### Choice of biaxial strain in its plane for a target ionisation energy in NbReS4 (single layer)

For NbReS4 (single layer) I look for the biaxial strain in its plane that brings the ionisation energy to 5.741 eV within 0.007 eV. The runs are PBEsol calculations done in PySCF 2.15.1. The structures used here had been relaxed beforehand with PBE, not with the method of the calculations themselves. For this question I am restricted to runs at 0, +0.8, +1.6 and +2.4 %.

The first run, at +2.4 %, gives 5.653 eV. The first run used a setting at one end of the available range, and its result was too low. Only the settings on one side of it are left, so I run +1.6 % next. It gives 5.695 eV. The linear estimate through the last two points is +0.72 %. Taking the nearest available setting, +0.8 %, I obtain 5.741 eV. This is within the tolerance, so I stop here.